## Determination of the strain along [001] under uniaxial stress required for a target uniaxial stress in FeNi6Pt (P4/mmm)

The uniaxial stress of FeNi6Pt (P4/mmm) was calculated with SevenNet at the SevenNet-0 level for several values of the strain along [001] under uniaxial stress, until a value of −0.77 GPa was reached within 0.09 GPa. No runs are possible at settings other than -1.5, -0.75, +0.75 and +1.5 %.

The search was started at +1.5 %, where 1.25 GPa was found. The value obtained so far was too high. Since more stretching needs more tensile stress, the search moved to +0.75 %, which gave 0.60 GPa. A straight line through the last two runs reaches the target at about −0.83 %. The nearest available setting, −0.75 %, gave −0.52 GPa. The last step went in the right direction but not far enough, so −1.5 % was tried next. It gave −0.99 GPa. No setting was found that meets the tolerance. The results for −1.5 % and −0.75 %, two neighbouring settings, lie on either side of −0.77 GPa. With −0.99 GPa, −1.5 % comes closest. Interpolating linearly between the two results gives an estimate of about −1.15 %.